Solution: a crystal among crystals that contain sulfur with a set basal-plane phonon-limited electron mobility at 300 K

The task is to find, among 12 crystals that contain sulfur, one whose basal-plane phonon-limited electron mobility at 300 K is 401.1 cm²/(V s) to within 10.0 cm²/(V s). Each candidate is calculated separately with PBEsol in Quantum ESPRESSO. Mobilities combine HSE06 bands (VASP) with GGA electron–phonon couplings (Quantum ESPRESSO). The effective electron mass of the candidates, from earlier calculations, is as follows.

| candidate | electron mass (mₑ) |
|---|---|
| CdZnS2 (P3m1) | 0.142 |
| SiS2 (I-42d) | 0.495 |
| BPS4 (I-4) | 2.045 |
| Mg2TeS (P-4m2) | 0.245 |
| PtS (P4_2/mmc) | 1.106 |
| LiScS2 (R-3m) | 0.519 |
| Zr2SN2 (P-3m1) | 0.422 |
| NaBiS2 (R-3m) | 0.234 |
| BeHgS2 (R3m) | 0.134 |
| CdS (wurtzite) | 0.116 |
| KInS2 (R-3m) | 0.209 |
| BeCdSeS (R3m) | 0.178 |

Among crystals that contain sulfur, a larger effective electron mass mostly goes with a lower basal-plane phonon-limited electron mobility at 300 K, according to earlier results. We use this to choose the next candidate.

The search starts with KInS2, which gives 162.8 cm²/(V s). The value falls short of the target, which points to a crystal with a smaller effective electron mass. BeHgS2 has 0.134 mₑ, and its calculation gives 238.7 cm²/(V s). Since the value is too low, we choose CdS, whose effective electron mass is smaller, at 0.116 mₑ. Its result is 395.4 cm²/(V s). Its value matches the target of 401.1 cm²/(V s) within the tolerance, and the search stops after three runs.